Among 12 crystals of space group P312, we want the one whose minimum direct gap lies within 0.100 eV of 3.025 eV. We calculate the minimum direct gap for one candidate at a time with r2SCAN, using VASP. Earlier calculations give the following values of formation energy for the candidates:

| candidate | formation energy (eV/atom) |
|---|---|
| CaMoSnO6 | -2.330 |
| GeSnO4 | -1.575 |
| SiGeO4 | -2.378 |
| SrMoSnO6 | -2.350 |
| GaBiTeO6 | -1.545 |
| SrGeTeO6 | -2.033 |
| CdMoSnO6 | -1.784 |
| TiGeO4 | -2.477 |
| SrGeTeS6 | -0.466 |
| TaPbAsO6 | -2.069 |
| HfGeO4 | -2.647 |
| PbSbAsO6 | -1.521 |

We rely on a trend seen earlier for crystals of space group P312: where the formation energy is higher, the minimum direct gap is mostly smaller. This helps decide which candidate comes next.

The calculation for SrGeTeS6, our first candidate, returns 0.648 eV.

The result falls short, so we pick GaBiTeO6, with a lower formation energy of -1.545 eV/atom. Its result is 2.995 eV.

That result is within the tolerance, so this crystal is the one sought.